Which of 10 crystals that contain gallium has a band gap of 2.884 eV, within 0.100 eV? I calculate the band gap candidate by candidate with PBE in Quantum ESPRESSO 7.5. The geometries had been relaxed with PBEsol before I ran these calculations. For every candidate I already have the mean atomic mass:

| candidate | mean atomic mass (u) |
|---|---|
| ScAl2GaO6 (R3) | 26 |
| Zn2GaNiSb2 (P-4m2) | 84 |
| Ga2InN3 (Cm) | 49 |
| YAl2Ga2InSb6 (Cm) | 94 |
| AlGa3AsP3 (R3m) | 50 |
| Ga2In3Sb5 (R3m) | 109 |
| Sc2GaN3 (I4/mmm) | 34 |
| GaIn5N6 (P3m1) | 61 |
| GaAlN2 (P-4m2) | 31 |
| AlGaIn2O6 (Cm) | 42 |

Guide for the search: among crystals that contain gallium, earlier results show that a higher mean atomic mass mostly comes with a smaller band gap.

My first calculation is for Ga2InN3. It gives 0.772 eV.

Since the result falls short of the target, I choose ScAl2GaO6, with a lower mean atomic mass of 26 u. It yields 4.712 eV.

Drawing a straight line through the last two results gives a mean atomic mass of about 37 u for the target. Of those left, Sc2GaN3 is closest, at 34 u. The result is 0.432 eV.

From a straight line through the previous two points, I expect the target at a mean atomic mass of roughly 29 u. I calculate GaAlN2 (31 u), the nearest one left, and obtain 2.866 eV.

This crystal is the one I was looking for, so the search ends here.